Selecting crystals of space group Pm that contain carbon by their density

Calculations with PBE in GPAW 26.7.0 were used to find which of 10 crystals of space group Pm that contain carbon has a density of 4.528 g/cm³, within 0.100 g/cm³. We calculated one candidate at a time. The table below gives the known mean atomic mass for each candidate.

| candidate | mean atomic mass (u) |
|---|---|
| Si3GeSnC3 | 39.0 |
| Si5GeSnC5 | 32.7 |
| Ge6SnC | 70.8 |
| Si3Ge5C4 | 41.3 |
| Si3Sn5C4 | 60.5 |
| Si3Ge2PbC2 | 57.6 |
| Si3Pb5C4 | 97.4 |
| GePb3C2 | 119.7 |
| GeSn3C2 | 75.5 |
| GeSn3C4 | 59.6 |

Earlier results for crystals of space group Pm that contain carbon show that those with a higher mean atomic mass mostly have a higher density. This trend guides the choice of candidates.

For the first candidate, Si3Sn5C4, the density came out as 5.336 g/cm³. To lower the result, the next candidate needed a lower mean atomic mass. Si3Ge5C4, with 41.3 u, gave 4.543 g/cm³. It is therefore the crystal that was looked for. The search required two runs.